**Minimum direct gap of K2S (antifluorite) as a function of biaxial strain in the plane normal to [111]**

Target: minimum direct gap of K2S (antifluorite) equal to 2.55 eV ± 0.01 eV, varying the biaxial strain in the plane normal to [111]. Method: PBEsol, run in the unnamed code. Calculations are available only at the following settings: -0.42, 0, +0.42, +0.83 and +1.25 %.

Starting at 0 %, the result is 2.58 eV. Since the result lies above the target and one run fixes no direction, a further run is made at +0.83 %. It yields 2.53 eV. From the last two runs a linear estimate gives about +0.50 %, so the next run is at +0.42 %, the nearest setting to it. It returns 2.55 eV. The result lies within the tolerance, so the search ends here.